Finding the biaxial strain in the (0001) plane at which Ga2In3Sb5 (R3m) reaches a set volume per atom

At which biaxial strain in the (0001) plane does the volume per atom of Ga2In3Sb5 (R3m) reach 31.72 Å³, within 0.07 Å³? I answer this with LDA calculations in SIESTA. In this workflow I am limited to the settings -1.5, -0.75, 0, +0.75 and +1.5 %.

My first run is at 0 % and gives 31.51 Å³. At this point the result was too low. It is known that stretching a crystal usually gives it more volume, so the next run used +1.5 % and gave 32.17 Å³. Drawing a straight line through the last two points, I expect the target at about +0.48 %. The run at +0.75 %, the nearest setting, gives 31.84 Å³. Between the neighbouring settings 0 % and +0.75 % the result passes 31.72 Å³, but it lands within the tolerance at neither. The nearest result is 31.84 Å³, at +0.75 %. A straight-line estimate places the target at about +0.48 %.